Ba (bcc): finding the share of Ba replaced by Sr that gives a chosen linear thermal expansion coefficient at 300 K

Goal: find the share of Ba replaced by Sr at which Ba (bcc) has a linear thermal expansion coefficient at 300 K of 25.06 ×10⁻⁶/K (±0.30 ×10⁻⁶/K). All runs used PBEsol in VASP 6.6.1. Runs are only available at 0, 25, 50, 75 and 100 %.

I started at 75 % and got 23.75 ×10⁻⁶/K. That falls short, and the direction isn't clear from one run. At 25 % I get 19.95 ×10⁻⁶/K. A straight line through the last two runs reaches the target at about 92 %. The nearest available setting is 100 %, which gives 25.24 ×10⁻⁶/K. That meets the target of 25.06 ×10⁻⁶/K within the tolerance, so no further runs are needed.